## Finding the strain along the line at right angles to a shortest lattice vector under uniaxial stress that gives Bi4Te5Se (single layer) a target electron affinity

Question: at which strain along the line at right angles to a shortest lattice vector under uniaxial stress does the electron affinity of Bi4Te5Se (single layer) reach 4.629 eV, within 0.010 eV? Calculations with PBE in CP2K 2026.2 answer it. Relaxation of the structures was done earlier, with PBEsol. Runs are available only at 0, +1.2, +2.4 and +3.6 %.

The search starts at 0 %. The result is 4.464 eV. Since the first value was too low and came from an end setting, the search can only move one way. It moves to +1.2 %, which gives 4.539 eV. By a straight line through the last two results, the target lies near +2.6 %. So the next run is at +2.4 %. It gives 4.627 eV. This meets the target of 4.629 eV. No further runs.